## Finding a crystal with a given longitudinal speed of sound among crystals that contain hafnium

This search looks through 10 crystals that contain hafnium for a longitudinal speed of sound of 6.2 km/s, within 0.1 km/s. I ran MACE-MPA-0 calculations in MACE 0.3.16 for one candidate after another. The volume per atom of each candidate is known from earlier calculations and is listed below.

| candidate | structure | volume per atom (Å³) |
|---|---|---|
| Zr2HfMoS8 | C2/m | 22.29 |
| Hf2Ti3NbC6 | C2/m | 11.22 |
| Hf3NbO8 | C2/m | 12.66 |
| HfCr3N4 | Pm-3m | 9.73 |
| Hf2TiSnO8 | P2 | 13.58 |
| MgHf2ZnO6 | R3 | 11.85 |
| ZrHf3Si2C2 | Pm | 14.33 |
| HfVN2 | P3m1 | 10.26 |
| HfCr2WN4 | P3m1 | 9.75 |
| MgSc2HfO6 | R3 | 11.87 |

For crystals that contain hafnium, earlier results show that a larger volume per atom mostly goes with a lower longitudinal speed of sound, and I choose the next candidate on that basis.

I started with HfCr3N4 and obtained 6.4 km/s. The result is above the target. Next came HfVN2, with a larger volume per atom of 10.26 Å³, which gave 6.2 km/s. This crystal is the one I was looking for.